The aim was to find the biaxial strain in the (001) plane that brings the density of Cu3AsS4 (Pmn2_1) to 4.654 g/cm³, within a tolerance of 0.010 g/cm³, on the basis of PBEsol calculations carried out in VASP 6.6.1. Runs can be carried out only at -1.5, -0.75, 0, +0.75 and +1.5 %, with no intermediate settings.

The search starts at 0 % with a result of 4.605 g/cm³. It is known that stretching a crystal usually lowers its density. As the value reached so far is too low, the search moves to the side this points to, where -1.5 % gives 4.702 g/cm³. From a straight line through the last two points, the target should lie at roughly -0.76 %. The run at -0.75 %, the nearest setting available, yields 4.653 g/cm³. The result lies close enough to 4.654 g/cm³ to fall within the tolerance, and no further runs are needed.

Each of the runs mentioned above appears in the table below, which preserves the order of execution.

```
strain (%)  density (g/cm³)
0                     4.605
-1.5                  4.702
-0.75                 4.653
```